The search for a given shear modulus among crystals of space group Imm2

The question considered here is which of 10 crystals of space group Imm2 reaches a shear modulus of 11 GPa to within 2 GPa. Calculations in SevenNet 0.13.0 with SevenNet-0 address it, candidate by candidate.

For each candidate, the volume per atom has been determined in previous calculations, as summarised in the table below.

| candidate | volume per atom (Å³) |
|---|---|
| AlGa3InAs5 | 24.84 |
| AlGa3InP5 | 21.84 |
| AlGa3InN5 | 12.28 |
| ZrHfW2Mo2 | 18.50 |
| Ba2Sr2BiSb | 42.42 |
| FeCoNi | 11.08 |
| NbW3Si7Ge | 14.25 |
| VMo3Si4Ge4 | 14.30 |
| TaW3Si7Ge | 14.21 |
| Cd2HgSe3 | 30.31 |

Earlier results for crystals of space group Imm2 show that those with a larger volume per atom mostly have a lower shear modulus. This tendency guides the choice of candidates here.

As the first candidate, AlGa3InAs5 is calculated, yielding a shear modulus of 24 GPa. The result is above the target, which points to a crystal with a larger volume per atom. For Cd2HgSe3, with a volume per atom of 30.31 Å³, the value obtained is 12 GPa. For Cd2HgSe3, the result of 12 GPa meets the target of 11 GPa, so the search concludes after two runs.